**Searching among crystals that contain nitrogen for a chosen band gap**

This section asks which of 14 crystals that contain nitrogen reaches a band gap of 1.56 eV, to within 0.20 eV. Candidates are calculated one by one with HSEsol in the unnamed code. Each crystal structure had first been relaxed using PBEsol.

The candidates and their known mean atomic masses are listed below.

```json
[
  {"candidate": "Ga2InN3 (P-3m1)", "mean atomic mass (u)": 49.4},
  {"candidate": "LaNiBN (P4/nmm)", "mean atomic mass (u)": 55.6},
  {"candidate": "TiMo3C2N2 (P3m1)", "mean atomic mass (u)": 48.5},
  {"candidate": "Zr3Ge3N8 (Imm2)", "mean atomic mass (u)": 43.1},
  {"candidate": "InN (Pa-3)", "mean atomic mass (u)": 64.4},
  {"candidate": "ScInN2 (P3m1)", "mean atomic mass (u)": 46.9},
  {"candidate": "MgSnN2 (P3m1)", "mean atomic mass (u)": 42.8},
  {"candidate": "Y3ScGa2N6 (Cm)", "mean atomic mass (u)": 44.6},
  {"candidate": "GaAlN2 (R3m)", "mean atomic mass (u)": 31.2},
  {"candidate": "BeInN (P2_1/c)", "mean atomic mass (u)": 45.9},
  {"candidate": "ScAl3Ga2N6 (Cm)", "mean atomic mass (u)": 29.1},
  {"candidate": "Ga2InBN4 (P3m1)", "mean atomic mass (u)": 40.1},
  {"candidate": "KBeN (Cmce)", "mean atomic mass (u)": 20.7},
  {"candidate": "Sc3GaN4 (R-3m)", "mean atomic mass (u)": 32.6}
]
```

Among crystals that contain nitrogen, a higher mean atomic mass mostly goes with a smaller band gap, as earlier results show. The search uses this to choose the next candidate.

1. Beginning with ScInN2, the calculated band gap is 2.43 eV.
2. The result is above the target. The next candidate, LaNiBN, has a higher mean atomic mass of 55.6 u and gives 0.00 eV.
3. Line through the last two results: mean atomic mass ≈ 50.0 u. Nearest candidate left is Ga2InN3 at 49.4 u. It gives 1.60 eV.

The target was 1.56 eV, and this result lies within the tolerance. This crystal is therefore the one that was sought.